# Setting the uniaxial stress of TiMnSi2 (P2_1) by varying the strain along [001] under uniaxial stress

For TiMnSi2 (P2_1), the uniaxial stress depends on the strain along [001] under uniaxial stress. The aim is a uniaxial stress of -1.43 GPa, within 0.20 GPa. We calculate it with PBEsol in VASP. The choice of setting is limited. A run can be made at -1, -0.5, +0.5 and +1 % only.

The first run, at +0.5 %, gives 0.98 GPa.

The current value is too high. We recall that more stretching needs more tensile stress. This points to -1 % as the next setting, and the calculation gives -2.03 GPa.

On a linear estimate, the target lies at about -0.70 %. The nearest setting we can use is -0.5 %. There the value is -1.01 GPa.

The target of -1.43 GPa falls between the results of -1 % and -0.5 %, which are adjacent settings. Both miss the tolerance. We therefore report -0.5 % as the closest, with -1.01 GPa. A linear estimate gives about -0.71 % for the target.